## Locating a desired formation energy among crystals that contain gallium

This search covered 11 crystals that contain gallium and sought a formation energy of −2.49 eV/atom, within 0.08 eV/atom. Each candidate was calculated individually with PBE+U using VASP 6.6.1. The previously known mean atomic mass of the candidates is tabulated below.

<table>
<tr><th>candidate</th><th>structure</th><th>mean atomic mass (u)</th></tr>
<tr><td>MnAlGaO4</td><td>Imma</td><td>30.8</td></tr>
<tr><td>EuLuGa2</td><td>Pbcm</td><td>116.6</td></tr>
<tr><td>Gd5AlGa2</td><td>I4/mcm</td><td>119.1</td></tr>
<tr><td>Ga2NiO4</td><td>Imma</td><td>37.4</td></tr>
<tr><td>Gd5Al2Ga</td><td>I4/mcm</td><td>113.7</td></tr>
<tr><td>Li3Mn2GaO6</td><td>C2/m</td><td>24.7</td></tr>
<tr><td>Mn2GaInO5</td><td>P6_3/mmc</td><td>41.6</td></tr>
<tr><td>LiGa3Fe2O8</td><td>Pmna</td><td>32.6</td></tr>
<tr><td>GaCoAgF6</td><td>P321</td><td>38.9</td></tr>
<tr><td>Gd3GaSb3</td><td>Cmce</td><td>129.5</td></tr>
<tr><td>Gd2Ga9Ru3</td><td>Cmcm</td><td>88.9</td></tr>
</table>

Candidates were chosen according to earlier findings for crystals that contain gallium, in which a higher mean atomic mass mostly accompanied a higher formation energy. We began with GaCoAgF6, which gave −2.32 eV/atom. Since the value exceeded the target, the next candidate was chosen with a lower mean atomic mass. The calculation for MnAlGaO4 (30.8 u) yielded −2.53 eV/atom. This crystal was therefore identified as the one sought, and the search ended after two runs.